### The elastic constant C11 of crystals of two elements: a search for a wanted value

Which of these 15 crystals of two elements has an elastic constant C11 of 223.4 GPa, within 10.0 GPa? To find out, we calculate the elastic constant C11 candidate by candidate, with PET-OMat-S in UPET. Earlier calculations provide the volume per atom of every candidate, which we collect here.

| candidate | volume per atom (Å³) |
|---|---|
| GaPb3 (Fm-3m) | 29.6 |
| InP (wurtzite) | 26.4 |
| FePd (R-3m) | 13.9 |
| RbBi2 (cubic Laves) | 38.0 |
| HgTe (zinc blende) | 37.1 |
| BeNi (CsCl type) | 8.8 |
| NaGe2 (CdI2 type) | 24.6 |
| NiRu11 (P-6m2) | 13.6 |
| TaC (zinc blende) | 14.1 |
| HfO2 (I4/m) | 14.6 |
| BePd (CsCl type) | 11.3 |
| Mn2Ni (I4/mmm) | 11.3 |
| Nb5P6 (P6_3/mcm) | 17.2 |
| Co7Pt (Fm-3m) | 11.6 |
| GaBi (zinc blende) | 33.9 |

The choice is guided by what earlier results show for crystals of two elements. Within this group, a larger volume per atom mostly comes with a lower elastic constant C11. Our starting candidate is HfO2. Its elastic constant C11 turns out to be 38.5 GPa. That lies below the target, so we look for a smaller volume per atom. The choice is BeNi, whose volume per atom is 8.8 Å³, and the result is 240.9 GPa. Since the value is too high, the next candidate should have a larger volume per atom. We take BePd, with 11.3 Å³, which gives 225.2 GPa. With this, the target of 223.4 GPa is met, and the search among the crystals ends.